The task is to find which of 10 crystals of space group P-4m2 has a longitudinal speed of sound of 2.86 km/s, within 0.10 km/s. The longitudinal speed of sound is calculated with SevenNet-0+D3(BJ) in SevenNet 0.13.0, one candidate at a time. The mean atomic mass is already known for all candidates. It is listed in the following table.

| candidate | mean atomic mass (u) |
|---|---|
| Ga4BiSb3 | 106.6 |
| MgMnS2 | 35.8 |
| MgMnSe2 | 59.3 |
| In2BiAs | 128.4 |
| Ba2Sr4SnPbO2 | 98.3 |
| In4BiSb3 | 129.2 |
| Al2BiAs | 84.5 |
| In2BiSb | 140.1 |
| Al2AsP | 40.0 |
| Al4BiSb3 | 85.3 |

Within crystals of space group P-4m2, earlier results show a higher mean atomic mass mostly paired with a lower longitudinal speed of sound, and this is what guides the choice here. We begin with Al2BiAs and obtain 3.94 km/s. To bring the value down, we move to a higher mean atomic mass and take In2BiAs, at 128.4 u. The calculation gives 2.89 km/s. Its result lies within the tolerance of the target, so this is the crystal sought, found after two runs.